We want to find the strain along [001] under uniaxial stress at which TiO2 (I4_1/amd) has a volume per atom of 11.55 Å³, to within 0.01 Å³, using rev-vdW-DF2 calculations in CP2K. Calculations are available only at the following settings: -2.25, -1.5, -0.75 and 0 %.

Starting at −0.75 %, the result is 11.51 Å³.

With the result too low, we can rely on a simple physical fact: stretching a crystal usually gives it more volume. The setting that this suggests next is 0 %, and it gives 11.55 Å³.

That is close enough to the target of 11.55 Å³, and the search stops.